Longitudinal speed of sound across crystals that contain cobalt: locating a target value

To find a crystal with a longitudinal speed of sound of 6.51 km/s within 0.10 km/s among 12 crystals that contain cobalt, candidates are calculated one after another with r2SCAN in the unnamed plane-wave code.

Earlier calculations give the mean nearest-neighbour distance of each candidate, listed in the table below.

\begin{tabular}{lr}
\hline
candidate & mean nearest-neighbour distance (Å) \\
\hline
Al2CoAg (Heusler) & 2.6040 \\
Zn2CdCo6Si3 (Cmmm) & 2.3769 \\
CoIr2Sn3 (Cmmm) & 2.6630 \\
TaCo2Rh (P4/mmm) & 2.6109 \\
MnCoIrGe (F-43m) & 2.5650 \\
ZnFe2Co4Si (P4/mmm) & 2.4143 \\
CoSi2 (I4/mmm) & 2.3101 \\
Co2IrSn3 (Cmmm) & 2.6273 \\
CoRuMo2 (P4/mmm) & 2.6400 \\
AlFeCo2 (Heusler) & 2.4501 \\
MgCo2O4 (spinel) & 1.9183 \\
AlCo (CsCl type) & 2.4450 \\
\hline
\end{tabular}

Earlier results for crystals that contain cobalt show that those with a larger mean nearest-neighbour distance mostly have a lower longitudinal speed of sound, and this guides the choice of candidates.

The first candidate is MgCo2O4, with a longitudinal speed of sound of 7.94 km/s. A value that is too high calls for a larger mean nearest-neighbour distance, so CoSi2, whose mean nearest-neighbour distance is 2.3101 Å, is calculated next, giving 7.51 km/s. Since the result exceeds the target, the next choice is MnCoIrGe, whose mean nearest-neighbour distance of 2.5650 Å is larger. It yields 5.15 km/s. Joining the last two points by a straight line gives about 2.4181 Å as the mean nearest-neighbour distance for the target. Among those left, ZnFe2Co4Si at 2.4143 Å is nearest, with a result of 6.57 km/s. This crystal meets the target of 6.51 km/s, so the search ends after four runs.